For AuBi3 (P4/mmm), we searched for the pressure that brings the Fermi velocity to 11.085 ×10⁵ m/s, allowing a deviation of 0.020 ×10⁵ m/s, using WC as implemented in SIESTA. Runs are available at 0, 1, 2, 3 and 4 GPa and at no other settings.

The first run, at 0 GPa, gives 11.043 ×10⁵ m/s. Because the first run was already at a limit of the range and came out too low, the remaining choices all fall on one side. 2 GPa was next in line and produced 11.238 ×10⁵ m/s.

Between 0 GPa and 2 GPa the result passes the target. A run at 1 GPa, within that range, gives 11.144 ×10⁵ m/s. We could not find a setting within the tolerance of the target. The neighbouring settings 0 GPa and 1 GPa give results on either side of 11.085 ×10⁵ m/s, and 0 GPa is the closer one at 11.043 ×10⁵ m/s. A linear estimate between them reaches the target near 0.4 GPa.